At which number of layers does the band gap of GeS (Pnma) reach 1.95 eV, within 0.02 eV? Calculations with HSE06@PBE in GPAW answer this. Before these calculations, each structure was relaxed with rev-vdW-DF2. The accessible settings are limited to 1, 2, 3 and 4 layers.

First run: 2 layers, with 2.07 eV. Too high. One run gives no direction, so a second is made at 3 layers: 1.94 eV. The result is within the tolerance, so the search stops here, after two runs.